# The minimum direct gap of crystals with the wurtzite structure and the selection of a candidate

Which of 12 crystals with the wurtzite structure has a minimum direct gap of 5.1 eV, within 0.2 eV, is settled here by calculating the candidates one after another with G0W0@PBE in ABINIT. All calculations start from structures relaxed earlier with PBEsol.

The mean atomic mass is already known for every candidate and is listed below.

| candidate | mean atomic mass (u) |
|---|---|
| SiSn | 73 |
| BeO | 13 |
| GaN | 42 |
| ZnSe | 72 |
| AgCl | 72 |
| CuCl | 49 |
| CdTe | 120 |
| SiC | 20 |
| MgS | 28 |
| LiBr | 43 |
| CdSe | 96 |
| AlP | 29 |

For crystals with the wurtzite structure, earlier results indicate that a higher mean atomic mass usually comes with a smaller minimum direct gap. The search uses this as a guide. For GaN, the first candidate, the minimum direct gap comes out as 2.9 eV. Next comes BeO, chosen for its lower mean atomic mass of 13 u because the last result was too low, and it yields 10.4 eV. A straight line through the last two results puts the target at a mean atomic mass of about 33 u. Of the candidates left, AlP comes nearest at 29 u, and it gives 3.3 eV. According to a linear estimate from the last two results, the target lies at a mean atomic mass of about 25 u. Among those left, MgS is nearest (28 u) and gives 5.1 eV. With this result inside the tolerance, the search among crystals ends after four runs.